### A target longitudinal speed of sound among crystals that contain hafnium

Among 15 crystals that contain hafnium, which one reaches a longitudinal speed of sound of 5.6 km/s within 0.1 km/s? The longitudinal speed of sound is calculated for a single candidate at a time, using PET-MAD-S 1.6 in UPET. The table below lists the known mean atomic mass of each candidate.

```
candidate           mean atomic mass (u)
Zr3Hf2SiCN3 (Imm2)                    71
Hf3Nb2C5 (I4/mmm)                     78
HfTiSi2Ge2 (F222)                     71
HfTa2NbC4 (R3m)                       85
Hf6C5 (C2/m)                         103
ZrHfN2 (P4/mmm)                       74
HfTiSiGe (Pm)                         82
HfAgGe (I4/mmm)                      120
BaHfBiP (R3m)                        139
ZrHf3Si4C8 (Cm)                       52
HfNb3N4 (P-6m2)                       64
ZrHfN2 (P-6m2)                        74
HfWSiC (R3m)                         101
HfB2 (P6/mmm)                         67
Hf3Ti2MoN6 (P-62m)                    68
```

Within crystals that contain hafnium, earlier results show the mean atomic masses and longitudinal speeds of sound mostly moving in opposite directions, with a higher mean atomic mass usually meaning a lower longitudinal speed of sound. This is what guides our choice.

1. Starting with HfNb3N4, we get 7.1 km/s.
2. That is too high, so next comes a crystal with a higher mean atomic mass: Hf6C5, whose mean atomic mass is 103 u. It gives 5.5 km/s.

This crystal meets the target of 5.6 km/s within the tolerance, which ends the search after two runs.